At which biaxial strain in the (001) plane does NiCuRh (I4mm) reach a volume per atom of 12.490 Å³, within 0.010 Å³? We answer this with PET-OMat-S calculations in UPET 0.3.1. Only the settings -1, 0, +1 and +2 % are available for runs.

First, at 0 %: 12.375 Å³. So far the result is too low. Given that stretching a crystal usually gives it more volume, +2 % is the natural next step, and it gives 12.495 Å³. The search ends at +2 % with 12.495 Å³, after two runs.